Search over biaxial strain in the (100) plane for a specified effective electron mass of Y2TaAsO8 (Cm)

This memo sets out a search for the biaxial strain in the (100) plane giving Y2TaAsO8 (Cm) an effective electron mass of 1.758 mₑ within 0.020 mₑ, using PBE calculations in the unnamed plane-wave code. The settings that can be calculated are -3, -2, -1 and 0 %. Values in between cannot be run.

We began at 0 %, which gives 1.463 mₑ. The initial run was made at a limit of the range, and its value is below the target. With only one side left to explore, the next run is -1 %. The result is 1.531 mₑ. Moving the right way, but not far enough: the search continued to -3 %, giving 1.769 mₑ. That lies within tolerance, and no further runs are needed.

For reference, all runs are tabulated below in chronological order.

| strain (%) | electron mass (mₑ) |
|---|---|
| 0 | 1.463 |
| -1 | 1.531 |
| -3 | 1.769 |